The task is to find, among 11 point defects in crystals that contain zinc, a crystal with a maximum gap near the Fermi level of 2.519 eV, to within 0.090 eV, calculating one candidate at a time with r2SCAN+SOC in the unnamed plane-wave code. To start with, this is the distance to the site's neighbours of each candidate from earlier calculations:

```
candidate   crystal structure                      defect  mean distance to neighbours (Å)
Zn2Si2As3P                 C2  Ge-doped, cell of 32 atoms                           2.3961
ZnTe              zinc blende                    12.5% Cd                           2.7774
Cu2ZnSnSe4              I-42m  Ga-doped, cell of 40 atoms                           2.4469
Zn2GeSnN4                  Pc  Ga-doped, cell of 32 atoms                           1.9353
ZnGeP2                  I-42d  Cd-doped, cell of 40 atoms                           2.5103
ZnGeO3                    R3c  Ga-doped, cell of 40 atoms                           1.9840
Cu2ZnSnS4                 I-4  Bi-doped, cell of 40 atoms                           2.8454
ZnSnO3                    R-3                    12.5% Ta                           2.0080
ZnO                  wurtzite  Te-doped, cell of 36 atoms                           2.3410
ZnS               zinc blende   N-doped, cell of 32 atoms                           1.9534
ZnGeAs2                 I-42d  Te-doped, cell of 32 atoms                           2.6787
```

For point defects in crystals that contain zinc, earlier results show that the distance to the site's neighbours and the maximum gap near the Fermi level mostly move in opposite directions, with a larger distance to the site's neighbours going along with a smaller maximum gap near the Fermi level, and that guides the search.

Beginning with Ga-doped Cu2ZnSnSe4, we get a maximum gap near the Fermi level of 0.341 eV. The value is too low. The next choice is therefore N-doped ZnS, which has a smaller distance to the site's neighbours of 1.9534 Å, and its result is 2.559 eV. So this is the crystal we were looking for.